Finding the biaxial strain in the (100) plane at which CdCu2SnO4 (C2/m) reaches a given volume per atom

At which biaxial strain in the (100) plane does CdCu2SnO4 (C2/m) have a volume per atom of 14.16 Å³, within 0.03 Å³? The calculations below, done with SevenNet-0+D3(BJ) in SevenNet 0.13.0, answer this. The available settings for runs are -3.6, -2.4, -1.2 and 0 %, and no others.

The first setting is -3.6 %. The result is 13.46 Å³. The value so far is too low. Since stretching a crystal usually gives it more volume, the next run was -1.2 %, which gave 13.91 Å³. A straight line through the last two runs reaches the target at about +0.1 %. The nearest available setting is 0 %, which gives 14.14 Å³. This meets the target of 14.16 Å³ within the tolerance, and the search stops after three runs.

Below is each run mentioned so far, in the sequence in which it was carried out.

```
strain (%)	volume per atom (Å³)
-3.6	13.46
-1.2	13.91
0	14.14
```